Finding the pressure that gives ZnS (zinc blende) a chosen mean nearest-neighbour distance

Using PBEsol in VASP 6.6.1, we look for the pressure at which ZnS (zinc blende) has a mean nearest-neighbour distance of 2.305 Å, give or take 0.002 Å. The available settings are 0, 1.5, 3 and 4.5 GPa. Calculations at any other setting cannot be requested.

At 0 GPa, the first calculation gives 2.320 Å. So far the result is too high, and pressure usually brings the atoms closer together. The search therefore moves to 1.5 GPa, on the side that corrects this, and obtains 2.306 Å. Since this is close enough to 2.305 Å, within the tolerance, no further runs are needed. The search took two runs in total.